This report covers a search for the strain along [100] under uniaxial stress that gives Si3GeO8 (Pmmm) a band gap of 4.692 eV within 0.008 eV, based on r2SCAN calculations in GPAW. The search is confined to 0, +0.5, +1 and +1.5 %, since runs are possible at these settings only.

A first run at 0 % gives a value of 4.799 eV.

With +1 %, the next run gives 4.688 eV. This follows from the first run, which used the outermost setting and returned a value that was too high, so only one side of the range was left to search.

This is within tolerance of the target, and the search ends.